This section describes a search among 10 crystals that contain lanthanum for a Young's modulus of 200.01 GPa, allowing 7.00 GPa. Candidates are calculated one at a time with PET-OMat-S+D3(BJ) in UPET 0.3.1. We begin from the volume per atom of the candidates, taken from earlier calculations and given in the table that follows.

\begin{tabular}{lr}
\hline
candidate & volume per atom (Å³) \\
\hline
Cs3La3Si2Cl4 (Cc) & 37.20 \\
LaClO (P4/nmm) & 19.23 \\
La2Se3 (R-3m) & 31.78 \\
LaYCl6 (P-6) & 24.63 \\
La3LuN4 (Pm-3m) & 17.09 \\
LaLu3N4 (Pm-3m) & 14.48 \\
LaFe2BiO6 (R3) & 12.40 \\
LaScB2S6 (R-3) & 21.50 \\
LaAsI6 (R3) & 41.06 \\
RbKLa2Se4 (C2/m) & 32.39 \\
\hline
\end{tabular}

For crystals that contain lanthanum, earlier results indicate that the Young's modulus is mostly lower where the volume per atom is larger. The choice of candidates follows this trend. Starting with LaYCl6, we obtain a Young's modulus of 51.22 GPa. To raise the value, the next candidate is LaLu3N4, with a smaller volume per atom, namely 14.48 Å³. Its result is 285.99 GPa. Drawing a straight line through the last two results, we expect the target near a volume per atom of 18.20 Å³. The closest remaining candidate is LaClO (19.23 Å³), which yields 91.54 GPa. If the value changed linearly with the volume per atom, the target would lie at about 16.58 Å³. Of the candidates still open, La3LuN4 (17.09 Å³) is the closest, and it gives 199.06 GPa. Since the result falls within the tolerance, the search ends with this crystal.